Using the biaxial strain in the (0001) plane to reach a given in-plane stress for ZrN (NiAs type)

We look for the biaxial strain in the (0001) plane that brings the in-plane stress of ZrN (NiAs type) to −11.60 GPa, with a tolerance of 2.00 GPa, using PET-OMAD-S calculations in UPET. Calculations can only be run at the following settings: -3, -1.5, +1.5 and +3 %.

The first calculation is made at −3 % and gives −15.87 GPa.
The current value is too low, and more stretching needs more tensile stress. This points towards +1.5 %, where the result is 7.36 GPa.
From a straight line through the two most recent points, the target lies near −2.2 %. At −1.5 %, the nearest available setting, the result is −7.91 GPa.
Between −3 % and −1.5 % the result passes through −11.60 GPa, but neither setting gives a value within the tolerance. The nearer one is −1.5 %, with −7.91 GPa. On a straight line between the two results, the target would sit at approximately −2.2 %.

All of the runs mentioned in this section are set out in the table below, in order of when they were carried out.

| strain (%) | in-plane stress (GPa) |
|---|---|
| −3 | −15.87 |
| 1.5 | 7.36 |
| −1.5 | −7.91 |